### Finding the shear strain between [1-100] and [11-20] that gives GaInP2 (P3m1) a chosen mean nearest-neighbour distance

Our task is to find the shear strain between [1-100] and [11-20] at which GaInP2 (P3m1) has a mean nearest-neighbour distance of 2.434 Å, within 0.001 Å. Calculations with PET-OMat-S, run in UPET, will answer it. The choice is restricted to 0, +1.8, +3.6 and +5.4 %, since these are the only settings at which a run can be made.

The first run, at 0 %, gives 2.437 Å.

Starting at an end of the range gave a value that was too high. That leaves a single direction to search in, and the next choice is +3.6 %. It yields 2.431 Å.

A straight line through the last two runs reaches the target at about +1.8 %. The nearest setting available is +1.8 %, which gives 2.434 Å.

The run at +1.8 %, with 2.434 Å, meets the target, and we stop after three runs.

To keep track of the procedure, the table below shows every run in turn, from the first to the last.

```
strain (%)  mean nearest-neighbour distance (Å)
0                                         2.437
3.6                                       2.431
1.8                                       2.434
```